### Finding a crystal with a set Young's modulus among crystals that contain carbon

Which of 10 crystals that contain carbon has a Young's modulus of 81.7 GPa, within 10.0 GPa? The Young's modulus is calculated with PET-OMAD-S in UPET 0.3.1, one candidate at a time. Table of formation energies for the candidates, taken from earlier calculations:

```
candidate,structure,formation energy (eV/atom)
ZnGeSeC,R3m,0.188
Si3GeC2,I-4m2,0.115
Zr3C2,R-3c,-0.713
Ta2WCN2,Pm,-0.716
Cu3TeC,Pmmm,0.523
Sc3GaC,Pm-3m,-0.715
NbWSi2C4,P3m1,0.126
TiNbC2,P2/m,-0.822
HfTa2C3,I4/mmm,-0.825
ZrTa3Al2C2,P3m1,-0.622
```

Past results for crystals that contain carbon: where the formation energy is higher, the Young's modulus is mostly lower. Choosing candidates on that basis.

Run 1: Zr3C2, with a Young's modulus of 207.2 GPa. The value is too high, so the next pick has a higher formation energy. Si3GeC2, with 0.115 eV/atom, gives 198.1 GPa. Going to a higher formation energy because the value is too high: Cu3TeC, formation energy 0.523 eV/atom, result 78.0 GPa. Match found: this is the crystal that was looked for. Search closed.